This part concerns Al2AsP (R3m). Using PBEsol calculations in Quantum ESPRESSO, I search for the strain along [0001] under uniaxial stress at which its volume per atom is 21.656 Å³, give or take 0.010 Å³. I have set up calculations at -0.5, 0, +0.5 and +1 % only. Settings between these values are not possible.

My first calculation was at 0 %. The result is 21.627 Å³. The value so far was too low. Since stretching a crystal usually gives it more volume, I moved to +1 %, on the side this points to, and obtained 21.745 Å³.

The runs at 0 % and +1 % lie on either side of the target. At +0.5 %, between the two, I get 21.683 Å³. I found no setting that works. The target of 21.656 Å³ falls between the results for 0 % and +0.5 %, and there is no available setting between these two. Both results miss the tolerance. The closest is +0.5 %, at 21.683 Å³. Interpolating linearly, I estimate that the target would be reached at about +0.26 %.

The runs described in this report are summarised below in the order they were made.

```
strain (%),volume per atom (Å³)
0,21.627
1,21.745
0.5,21.683
```